**Adjusting pressure to reach a chosen density in AlBiO3 (Pmm2)**

The aim of this search is to find the pressure at which the density of AlBiO3 (Pmm2) reaches 7.92 g/cm³, within 0.06 g/cm³. Each setting is checked by a calculation with PBE in GPAW. The available settings are 0, 3, 6 and 12 GPa, and runs at any other setting are not possible.

A first calculation at 12 GPa yields 8.44 g/cm³. The value obtained so far is too high. Because pressure raises the density, the search moves to 3 GPa, which gives 7.62 g/cm³. A linear estimate based on the last two runs gives about 6.3 GPa, and the run at the nearest available setting, 6 GPa, results in 7.90 g/cm³. This meets the target within the allowed tolerance, and the search ends with three runs in total.

All of these runs are collected in the following table, in the sequence in which they were carried out.

\begin{tabular}{lr}
\hline
pressure (GPa) & density (g/cm³) \\
\hline
12 & 8.44 \\
3 & 7.62 \\
6 & 7.90 \\
\hline
\end{tabular}